### Finding the strain along [100] under uniaxial stress that gives TiNbMo2 (Imm2) a target Fermi velocity

At which strain along [100] under uniaxial stress does the Fermi velocity of TiNbMo2 (Imm2) reach 4.562 ×10⁵ m/s, within 0.010 ×10⁵ m/s? Calculations with PBEsol in VASP answer this. Calculations are available only at the following settings: -1.6, -0.8, 0, +0.8 and +1.6 %.

We start at 0 % and obtain 4.384 ×10⁵ m/s. The result falls short of the target. A second run at −1.6 %, needed to find the direction, yields 4.562 ×10⁵ m/s. That falls within the tolerance, which ends the search. It took two runs in total.